The search seeks, among 14 crystals of space group P6_3/mmc, one with a density of 12.31 g/cm³ to within 0.60 g/cm³, calculating each candidate in turn with RPBE in VASP. For each candidate the mean atomic mass is known beforehand:

| candidate | mean atomic mass (u) |
|---|---|
| Na | 23.0 |
| Ta | 180.9 |
| As | 74.9 |
| Ca | 40.1 |
| La | 138.9 |
| Ni | 58.7 |
| Re2C | 128.1 |
| Rh | 102.9 |
| Y | 88.9 |
| In | 114.8 |
| Cu | 63.5 |
| Cr | 52.0 |
| Be | 9.0 |
| Nb | 92.9 |

Among crystals of space group P6_3/mmc, a higher mean atomic mass has mostly gone with a higher density in earlier results. The choice of candidates follows this rule.

Starting with Ni, the result is 8.67 g/cm³. Too low, so the search turns to a higher mean atomic mass, choosing Nb (92.9 u), which gives 8.13 g/cm³. Contrary to the rule of thumb, Nb departs further from the target, showing that mean atomic mass does not decide alone. Since the value is too low, Re2C follows, with its higher mean atomic mass of 128.1 u. The result is 18.00 g/cm³. The last two results, joined by a straight line, point to a mean atomic mass near 107.8 u. Among those left, Rh at 102.9 u is closest, and it gives 11.90 g/cm³. It is thus the crystal sought, found after four runs.